**Search over pressure for a set band gap in Cs2AgBiBr6 (Fm-3m)**

The question is at what pressure the band gap of Cs2AgBiBr6 (Fm-3m) reaches 2.040 eV, to within 0.020 eV. It is answered by calculations with HSE06@PBE in GPAW 26.7.0. These runs used structures relaxed previously with r2SCAN. Runs can only be done at 0, 1.5, 3 and 6 GPa. Nothing in between is available.

At 0 GPa the calculation returns 2.160 eV.

Value too high on the first run, at the limit of the range. With only one side left to try, 1.5 GPa is the obvious next step. It returns 2.051 eV.

Inside the tolerance, so no further runs are needed. Two runs in all.